### Determination of the biaxial strain in the (010) plane that yields a prescribed in-plane stress in PbZrO3 (Amm2)

A sequence of runs with PBEsol in Quantum ESPRESSO 7.5 is carried out to identify the biaxial strain in the (010) plane at which the in-plane stress of PbZrO3 (Amm2) equals −1.103 GPa within 0.200 GPa. The settings considered here are restricted to -1, -0.5, +0.5 and +1 %.

The search is begun at +1 %, where 2.116 GPa is found. It is known that more stretching needs more tensile stress. With the current value too high, the calculation was therefore repeated at −0.5 %, which yielded −1.109 GPa. With this value, the target of −1.103 GPa is met within the tolerance, so the search was ended after two runs. By interpolation between the runs, the target of exactly −1.103 GPa is placed at about −0.497 %.